# Matching a wanted mean nearest-neighbour distance in Tl3AsSe3 (R3m) by changing the strain along [1-100] under uniaxial stress

You want to know what strain along [1-100] under uniaxial stress brings the mean nearest-neighbour distance of Tl3AsSe3 (R3m) to 2.720 Å, give or take 0.001 Å. I find out with PET-OMAD-S in UPET 0.3.1. Keep in mind that the setup allows 0, +0.75, +1.5 and +2.25 % and nothing else.

At 0 %, the first run comes out at 2.728 Å. The first run was made at an extreme of the available settings, and the value obtained was too high. Only the settings on one side therefore remain, and +1.5 % is taken next. It gives 2.718 Å. Since the runs at 0 % and +1.5 % bracket the target, I run +0.75 % in between and get 2.724 Å. Although 2.720 Å falls between the results for the neighbouring settings +0.75 % and +1.5 %, neither of them comes within the tolerance, so the search ends without a match. Of the two, +1.5 % comes closest with 2.718 Å, and interpolating linearly between them puts the target near +1.25 %.

For reference, this table collects every run from the text above, in the order in which I ran them.

\begin{tabular}{lr}
\hline
strain (\%) & mean nearest-neighbour distance (Å) \\
\hline
0 & 2.728 \\
1.5 & 2.718 \\
0.75 & 2.724 \\
\hline
\end{tabular}